In this exercise, the biaxial strain in the (010) plane is varied until the strain normal to the plane of TiSi (Cmmm) lies within 0.2 % of -2.3 %. The strain normal to the plane is calculated with r2SCAN in VASP 6.6.1. You may choose from -1.6, -0.8, +0.8 and +1.6 %, and no other settings are possible.

The first run, at -1.6 %, gives 2.5 %.

So far the result is too high, and it is known that a crystal that is stretched in a plane usually gets thinner across it. The search therefore continues with -0.8 % and obtains 1.1 %.

The last two runs, joined by a straight line, point to about +1.14 %. At +0.8 %, the nearest setting available, the result is -1.0 %.

Taking a straight line through the last two points, the target falls at about +1.79 %. Running at the nearest setting, +1.6 %, gives -2.4 %.

With this, the result is within the tolerance and we stop after four runs.